To find the strain along [001] under uniaxial stress giving Ba2TiSnO6 (P4/mmm) a band gap of 1.21 eV (tolerance 0.02 eV), a series of PBE calculations was carried out in SIESTA. Results can only be obtained for -1.2, 0, +1.2 and +2.4 %.

A first run at 0 % yields 1.31 eV. As the result is too high and the direction is not yet known, a further run is made at +1.2 %. This gives 1.20 eV. That is close enough to the target of 1.21 eV, and the search stops after two runs.